The question was which of 13 crystals that contain ruthenium has a density of states near the Fermi level of 0.661 states/eV per atom, within 0.050 states/eV per atom. I calculated the density of states near the Fermi level one candidate at a time with optB88-vdW in SIESTA 5.4.2. All structures had been relaxed beforehand with PBEsol. The mean atomic mass was already known for every candidate, as listed below.

| candidate | structure | mean atomic mass (u) |
|---|---|---|
| NaLaRu2O6 | P4/mmm | 46 |
| SrRu2PbO6 | I-42m | 59 |
| Co3Ru | R-3m | 69 |
| Co2RuSi6 | P-3m1 | 43 |
| Ni3Ru | Pmmn | 69 |
| Ti4NiRu5 | P4/mmm | 76 |
| CoRu2 | fluorite | 87 |
| RhRu5 | P-6m2 | 101 |
| Co3RuSi4 | R3 | 49 |
| VRuO4 | Cmmm | 36 |
| CoRuSi2 | P2_1 | 54 |
| Ni3RuSi4 | R3 | 49 |
| AlRuBi2O6 | P4/mmm | 64 |

To choose, I relied on what earlier results show for crystals that contain ruthenium: where the mean atomic mass is higher, the density of states near the Fermi level is mostly higher too.

The first candidate was RhRu5, and its density of states near the Fermi level came out as 0.890 states/eV per atom. The value was above the target. Going to a lower mean atomic mass meant CoRu2, at 87 u, which gave 1.541 states/eV per atom. The result for CoRu2 moved away from the target, against the rule of thumb, so the mean atomic mass is clearly not all that counts. Since the result was too high, I moved to a crystal with a lower mean atomic mass, CoRuSi2 (54 u), and got 0.628 states/eV per atom. That matches the target of 0.661 states/eV per atom, so the search among the crystals ended here after three runs.